We want a crystal with an elastic constant C11 of 110.45 GPa, to within 7.00 GPa, from a list of 13 crystals of space group P6_3/mmc. The calculations, with optB88-vdW in CP2K 2026.2, go one candidate at a time. Earlier calculations already provide the volume per atom of each candidate, as listed below.

| candidate | volume per atom (Å³) |
|---|---|
| LiTaTe2 | 23.2 |
| Si | 20.4 |
| LiTaSe2 | 18.4 |
| MoSe2 | 21.6 |
| WSe2 | 21.3 |
| InSe | 31.0 |
| WS2 | 18.4 |
| Sn | 37.5 |
| BP | 16.2 |
| ReTe2 | 27.8 |
| GaP | 25.3 |
| Ge | 24.2 |
| WTe2 | 27.2 |

For crystals of space group P6_3/mmc, earlier results suggest a useful rule: where the volume per atom is larger, the elastic constant C11 is mostly lower. This helps decide which candidate to try.

For BP, tried first, the elastic constant C11 is 398.19 GPa.

To bring the value down toward the target, we take Sn, with a larger volume per atom of 37.5 Å³. Its result is 62.33 GPa.

The last result lies below the target, which calls for a smaller volume per atom. The candidate ReTe2, at 27.8 Å³, yields 96.70 GPa.

A straight line through the last two results puts the target at a volume per atom of about 23.9 Å³. Of the candidates left, Ge comes nearest (24.2 Å³), and it gives 112.52 GPa.

That result lies within the tolerance, which makes this crystal the one being sought. The search ends after four runs.